The task is to find, among 13 germanium-doped crystals, one whose substitution energy is 3.5 eV within 0.1 eV. The substitution energy comes from PET-OMat-S calculations in UPET, run for one candidate at a time. Earlier calculations already provide the distance to the site's neighbours of all candidates:

<table>
<tr><th>candidate</th><th>crystal structure</th><th>defect</th><th>mean distance to neighbours (Å)</th></tr>
<tr><td>Mg3P2</td><td>Ia-3</td><td>Ge-doped, cell of 40 atoms</td><td>2.62</td></tr>
<tr><td>Li2SiO3</td><td>Cmc2_1</td><td>Ge-doped, cell of 36 atoms</td><td>1.78</td></tr>
<tr><td>B3PN2</td><td>P3m1</td><td>Ge-doped, cell of 24 atoms</td><td>2.00</td></tr>
<tr><td>Ga2InAsP2</td><td>P3m1</td><td>Ge-doped, cell of 24 atoms</td><td>2.50</td></tr>
<tr><td>InBP2</td><td>P-4m2</td><td>Ge-doped, cell of 32 atoms</td><td>2.38</td></tr>
<tr><td>Lu4P2S3</td><td>P-6m2</td><td>Ge-doped, cell of 27 atoms</td><td>3.12</td></tr>
<tr><td>BaZrP2O8</td><td>P-3m1</td><td>Ge-doped, cell of 36 atoms</td><td>1.76</td></tr>
<tr><td>AlSb</td><td>zinc blende</td><td>Ge-doped, cell of 54 atoms</td><td>2.73</td></tr>
<tr><td>TaGaCd2P4</td><td>Pmm2</td><td>Ge-doped, cell of 32 atoms</td><td>2.63</td></tr>
<tr><td>In3SbAs2</td><td>P3m1</td><td>Ge-doped, cell of 24 atoms</td><td>2.65</td></tr>
<tr><td>LaIrSi3</td><td>I4mm</td><td>Ge-doped, cell of 25 atoms</td><td>2.65</td></tr>
<tr><td>LiBi</td><td>P4/mmm</td><td>Ge-doped, cell of 32 atoms</td><td>3.15</td></tr>
<tr><td>TiPt3Si4</td><td>Pm</td><td>Ge-doped, cell of 32 atoms</td><td>2.68</td></tr>
</table>

For germanium-doped crystals, earlier results link a larger distance to the site's neighbours to a lower substitution energy in most cases. This is used to pick the next candidate.

1. For Ge-doped TiPt3Si4, the first candidate, the result is 0.3 eV.
2. The result is below the target, so I moved to a crystal with a smaller distance to the site's neighbours, namely Ge-doped BaZrP2O8 at 1.76 Å. It gives 4.4 eV.
3. Drawing a straight line through the last two results gives a distance to the site's neighbours of roughly 1.96 Å. The closest remaining match is Ge-doped B3PN2 at 2.00 Å, with a result of 2.2 eV.
4. A straight line through the last two results puts the target at a distance to the site's neighbours of about 1.86 Å. Of the remaining candidates, Ge-doped Li2SiO3 comes closest with 1.78 Å, and it gives 3.5 eV.

This is close enough to 3.5 eV, and the search ends here after four runs.